Screening crystals of three elements by their volume per atom

Here 16 crystals of three elements are checked one at a time for a volume per atom of 32.11 Å³, to within 0.80 Å³, using PBEsol in VASP. The mean atomic mass of every candidate is already known and listed below.

```
candidate  structure  mean atomic mass (u)
Cd3PbS4         Cmmm                 84.08
AlGaBi2         P3m1                128.67
AgAuO           Cmme                106.95
BePbS2          R-3m                 70.08
Pb2SbI          P3m1                165.76
La2CrO6        I-42m                 47.31
GaAsO3           R3m                 38.53
Zr3TiO8        I-42m                 37.46
Al5CoAg           Cm                 43.10
NbReSi         P-62m                102.40
ZrFe2C       Heusler                 53.73
Rb4WS4         P-43m                 72.66
Zr3Mn8Si        P3m1                 61.77
Pt4SiGe         C2/m                146.84
TaVC           P-3m1                 81.30
MgCr2Se4      spinel                 63.45
```

Earlier results for crystals of three elements show that those with a higher mean atomic mass mostly have a larger volume per atom. We use this to choose the next candidate.

1. The search opens with Pb2SbI, whose volume per atom is 39.51 Å³.
2. That is too high, so next is a crystal with a lower mean atomic mass. This is AlGaBi2, at 128.67 u, and it gives 31.83 Å³.

This is the one. No further candidates are needed.